The maximum zone-centre phonon frequency without LO shift of crystals that contain sulfur: a screening

Which of 12 crystals that contain sulfur has a maximum zone-centre phonon frequency without LO shift of 284 cm⁻¹, within 7 cm⁻¹? We calculate the maximum zone-centre phonon frequency without LO shift with PET-OMat-S in UPET, one candidate at a time.

The following table collects the mean nearest-neighbour distance of the candidates, as earlier calculations give it.

| candidate | structure | mean nearest-neighbour distance (Å) |
|---|---|---|
| Hg6TeSe3S2 | P2 | 2.5185 |
| InAu2BS4 | I-4 | 2.1673 |
| Hf3As2S3 | P-62m | 2.5859 |
| Sr2CuS3 | P-6 | 2.4420 |
| NaBiS2 | R-3m | 2.8773 |
| MnWSeS | P3m1 | 2.4725 |
| NaCrSeS | R3m | 2.5771 |
| CdPb4S5 | P-6m2 | 2.8266 |
| LuS | rock salt | 2.6887 |
| AgSbS2 | R3m | 2.5852 |
| PtRuS4 | Cmmm | 2.3479 |
| Na6GeS | P-6m2 | 2.9540 |

Earlier results for crystals that contain sulfur guide the search. In these crystals, the maximum zone-centre phonon frequency without LO shift is mostly lower when the mean nearest-neighbour distance is larger.

1. For PtRuS4, the first candidate, the calculated maximum zone-centre phonon frequency without LO shift is 415 cm⁻¹.
2. The result lies above the target. We therefore turn to LuS, whose mean nearest-neighbour distance of 2.6887 Å is larger, and obtain 282 cm⁻¹.

The crystal thus fulfils the condition, and the search ends after two runs.